PET-OMAD-S+D3(BJ) calculations in UPET are used to find the biaxial strain in the (001) plane at which Al2O3 (C2/m) has a maximum zone-centre phonon frequency without LO shift of 822.3 cm⁻¹, to within 0.6 cm⁻¹. The available settings are 0, +1, +2 and +3 %, and no runs can be made at other values.

Run 1 at 0 % yields 825.0 cm⁻¹. The first run used a setting at one end of the available range, and its value came out too high. Only settings on one side remain, so the next run uses +2 %. It gives 817.3 cm⁻¹. From a linear estimate, the target lies at about +0.7 %. Running the nearest setting, +1 %: 822.1 cm⁻¹. Within tolerance at +1 % (822.1 cm⁻¹). Total: three runs.

All runs described above are listed below in the order in which they were made.

| strain (%) | max. phonon at Γ, no LO shift (cm⁻¹) |
|---|---|
| 0 | 825.0 |
| 2 | 817.3 |
| 1 | 822.1 |